Which of 15 crystals that contain oxygen has a density of 8.26 g/cm³, within 0.20 g/cm³? The density is calculated one candidate at a time with SevenNet-0+D3(BJ) in SevenNet.

The mean atomic mass of each candidate is already known. It is listed below.

```
candidate   structure  mean atomic mass (u)
MgSnO2           Imma                  43.8
Ba2ZrHfO6      P4/mmm                  64.0
Si2SnO6            C2                  30.1
YScTaNbO8          P2                  44.6
LaZnNO         P4/nmm                  58.6
TaBi3O7           P-1                  83.6
Zn5CdO6          Amm2                  44.6
AlGaIn2O6       P-6m2                  42.2
Hg3PClO4        P2_13                  81.4
ZrHfO4          P-4m2                  55.6
AlInCu2O4        C2/m                  41.6
Sr2ZrTiO6        Amm2                  41.0
NaSrHfNbO6      F-43m                  47.8
RbK3Ni2O4        Amm2                  38.4
Ca4BiSbO         I4mm                  72.4
```

For crystals that contain oxygen, a higher mean atomic mass mostly goes with a higher density. The choice of candidate follows this.

The search begins with Ca4BiSbO. The calculated density is 4.76 g/cm³. The value is below the target, so we pick a higher mean atomic mass. TaBi3O7 has 83.6 u and gives 9.39 g/cm³. The linear estimate for the mean atomic mass is about 80.9 u. Hg3PClO4 comes closest among the remaining candidates, at 81.4 u. Result: 8.24 g/cm³. This crystal is the one that was looked for.